## The Debye temperature of crystals of space group C2: locating a match

Among 11 crystals of space group C2, which one has a Debye temperature of 405.9 K (within 10.0 K)? We compute candidates singly with SevenNet-l3i5 in SevenNet.

We start from the volume per atom of the candidates, which earlier calculations provide and the following table shows.

\begin{tabular}{lr}
\hline
candidate & volume per atom (Å³) \\
\hline
Si4GeSnO12 & 14.16 \\
AlGa3Ag4Se8 & 25.75 \\
TiGe4SnO12 & 13.67 \\
TaNb5Al4Mo6 & 16.50 \\
Ga2In3As5 & 27.23 \\
ScGaSi2O7 & 11.17 \\
Zn2Ge2As3P & 22.73 \\
Sc4Se2SO3 & 17.02 \\
CdAu3P6 & 20.15 \\
Au2AsPO8 & 15.88 \\
YScTa2O8 & 11.99 \\
\hline
\end{tabular}

For crystals of space group C2, earlier results link a larger volume per atom mostly to a lower Debye temperature. We pick candidates with this in mind.

Zn2Ge2As3P comes first. Its Debye temperature is 263.8 K. We need a smaller volume per atom and take Sc4Se2SO3, with 17.02 Å³. It returns 339.2 K. A linear estimate from the last two results suggests a volume per atom of roughly 11.97 Å³. The closest remaining candidate is YScTa2O8 (11.99 Å³), which yields 417.8 K. A straight line through the last two results places the target at a volume per atom of about 12.75 Å³. Among the remaining candidates, TiGe4SnO12 comes nearest, with 13.67 Å³, and gives 437.5 K. This result for TiGe4SnO12 departs from the target despite its volume per atom, so the rule of thumb has limits. The search goes on. We need a larger volume per atom and take Si4GeSnO12, with 14.16 Å³. It returns 401.2 K. That matches the target 405.9 K within the tolerance, and the search stops at this crystal after five runs.